The volume per atom of Sc2GaInN4 (I4/mmm) as a function of biaxial strain in the (001) plane

For Sc2GaInN4 (I4/mmm), the volume per atom depends on the biaxial strain in the (001) plane. We look for the setting that gives 11.72 Å³, within 0.03 Å³, using PBE in Quantum ESPRESSO. Not every setting can be computed. The runs are limited to -1.5, 0, +1.5 and +3 %.

We start at 0 %. The result is 11.51 Å³. Here the result is too low. Since stretching a crystal usually gives it more volume, we can tell where to look rather than guess. The next run uses +3 %, and it yields 11.93 Å³. The last two runs define a straight line. It meets the target at about +1.5 %, so we take the nearest setting, +1.5 %. The result is 11.71 Å³. That value is near enough to the target, so we stop after three runs.